Using VASP and PBEsol, we look for the biaxial strain in the (001) plane at which the calculated minimum direct gap of BaMoO4 (I4_1/a) equals 3.969 eV, allowing a deviation of 0.007 eV. Only -3, -1.5, 0, +1.5 and +3 % are available as settings for the runs, and any answer must be chosen from among them.

We begin with a run at 0 %, which gives 4.019 eV. That is above the target, but one point is not enough to know in which direction to move. A second run at +3 % gives 3.967 eV. Since the value now falls within the tolerance, no further runs are needed, and the search finishes after two runs. For an exact value of 3.969 eV, interpolation between the runs gives a setting of about +2.88 %.